# A search among crystals that contain boron for a chosen density

This section describes a search among 12 crystals that contain boron for a density of 11.61 g/cm³, allowing 0.40 g/cm³. Candidates are calculated one at a time with PET-OMAD-S in UPET 0.3.1. The table below gives the mean atomic mass of each candidate, which is known beforehand.

```
candidate,mean atomic mass (u)
Mg3TiB8 (P6/mmm),17
LuRuB (P-62m),96
LuRh3B (Pm-3m),99
ZrHf2BC2 (P3m1),81
TaBO4 (I4_1/amd),43
Ga2BP3 (Cmc2_1),41
ScAlGaBP4 (Pm),35
GaB2AsN2 (P3m1),32
LiSiBO4 (I-4),16
Ga2BP3 (Cc),41
BPS4 (I-4),28
In3B4Sb4As3 (R3m),79
```

Earlier results for crystals that contain boron show that those with a higher mean atomic mass mostly have a higher density. We use this to guide the choice among the candidates.

For BPS4, the first candidate, the calculation yields 2.53 g/cm³.

To raise the value, the next candidate is LuRh3B, with a higher mean atomic mass, namely 99 u. Its result is 11.71 g/cm³.

This value lies within the tolerance of the target, so this crystal is the one we were looking for.